Crystals that contain copper: screening for a target longitudinal speed of sound

Among 12 crystals that contain copper, a crystal with a longitudinal speed of sound of 3.257 km/s is sought, within a tolerance of 0.080 km/s. Each candidate is calculated in turn, with PET-MAD-S 1.6 in UPET. The mean atomic mass of each candidate, known beforehand, is given in the table below.

```
candidate          mean atomic mass (u)
ZnCu2GeS4 (Aem2)                     49
CaCuAs (P-62m)                       60
GaCuSe2 (P-4m2)                      73
CuAgCl2 (P4/mmm)                     61
NaCu3S2 (C2/m)                       46
CuAu3Sn4 (P2/m)                     141
CuAsS2 (Pnma)                        51
CuAuSnBi (P3m1)                     147
ZnCu3SiSn3P8 (C2)                    56
AlCu2Ru (P-3m1)                      64
RbCu4Te3 (P4/mmm)                    90
CuGeAsSe (R3m)                       73
```

For crystals that contain copper, previous results indicate that the longitudinal speed of sound is mostly lower when the mean atomic mass is higher. This is used to order the candidates. Starting with ZnCu3SiSn3P8, the result was 5.004 km/s. Too high. Following the rule of thumb, CuAu3Sn4 was chosen next for its higher mean atomic mass of 141 u, and it gave 3.213 km/s. The result matches the target of 3.257 km/s, so this is the crystal that was looked for. The search took two runs.